# Required strain along [001] under uniaxial stress for a given transverse strain of ZrHfSe4 (I-4m2)

For ZrHfSe4 (I-4m2) I looked for the strain along [001] under uniaxial stress that gives a transverse strain of −0.102 %, accepting a deviation of up to 0.020 %. The calculations were done with PET-OMat-S+D3(BJ) in UPET 0.3.1. The settings open to me are -3, -1.5, +1.5 and +3 %. Nothing in between can be run.

At −3 % the result is 0.217 %. It is known that a crystal that is stretched in one direction usually shrinks across it. The value I have is too high, so I stepped to −1.5 % on the appropriate side and obtained 0.112 %. A linear estimate from the last two points puts the target near +1.6 %. I ran the closest setting, +1.5 %, and got −0.100 %. This is close enough to the target of −0.102 %, and the search ends after three runs.